A search of crystals that contain silicon for a prescribed elastic constant C13

The aim is to identify, among 11 crystals that contain silicon, a crystal with an elastic constant C13 within 4.00 GPa of 54.71 GPa. The elastic constant C13 is obtained with MACE-MPA-0 in MACE for a single candidate at a time. The volume per atom of each candidate, known from earlier calculations, is listed in the table below.

```
candidate   structure  volume per atom (Å³)
Hf3Nb2SiN6      P-3m1                11.033
HfSiO4       I4_1/amd                11.003
TiTa2SiC2        I4mm                13.536
TaSiN2           P3m1                11.208
SiSnSb2        P4/mmm                24.147
Ru4Si3Pb           R3                14.999
Zr3Si3N8          P-6                13.544
ZrSi5SnC5        P3m1                13.153
ZnSiSe3           R3c                21.329
Er2ZnSi        P4/mmm                21.364
Ti2Pt2SiGe        R3m                17.544
```

The choice follows a trend seen in earlier results for crystals that contain silicon, in which a larger volume per atom mostly goes with a lower elastic constant C13.

The first candidate is Hf3Nb2SiN6, for which the elastic constant C13 comes out as 202.48 GPa.

This is too high, so a crystal with a larger volume per atom is taken next: SiSnSb2, whose volume per atom is 24.147 Å³. It gives 52.25 GPa.

Its value lies within the tolerance, and this crystal is accordingly the one that was sought. The search required two runs.